A maximum zone-centre phonon frequency without LO shift to order: choosing from crystals of three elements

Using PBEsol in VASP, I searched 15 crystals of three elements for a maximum zone-centre phonon frequency without LO shift of 670 cm⁻¹, within 20 cm⁻¹, one calculation at a time. Here is the bulk modulus of each candidate, as found in earlier calculations.

| candidate | bulk modulus (GPa) |
|---|---|
| InB3Sb4 (P-43m) | 79.30 |
| Ti2RuSi2 (P4/mbm) | 185.91 |
| NbSiP (P4/nmm) | 182.59 |
| LaAl3Ag2 (P6/mmm) | 92.58 |
| KLiTe (P4/nmm) | 21.21 |
| TiNbAl6 (C2/m) | 122.47 |
| HfW2C3 (P-3m1) | 344.62 |
| TaVP2 (Imm2) | 199.57 |
| Al4SeS3 (Pm) | 30.91 |
| GaBSb2 (P-4m2) | 71.94 |
| CsInSe2 (I4/mcm) | 20.87 |
| Zn2TeS (R3m) | 59.89 |
| CaHfS3 (P3m1) | 72.10 |
| SnSiO4 (I4_1/a) | 205.14 |
| Al2CuPt (P2/m) | 158.72 |

Among crystals of three elements, earlier results suggest that a higher bulk modulus mostly goes with a higher maximum zone-centre phonon frequency without LO shift. That gave me a way to choose.

1. The search opens with InB3Sb4, whose maximum zone-centre phonon frequency without LO shift turns out to be 525 cm⁻¹.
2. The result is below the target, so I picked Al2CuPt, whose bulk modulus is higher at 158.72 GPa. It gives 365 cm⁻¹.
3. The rule of thumb failed for Al2CuPt, whose result moved away from the target. So the bulk modulus is only part of the picture, and I continued. Since the value is too low, I chose HfW2C3, with a bulk modulus of 344.62 GPa, which is higher. The result is 673 cm⁻¹.

So this is the crystal the search was meant to find.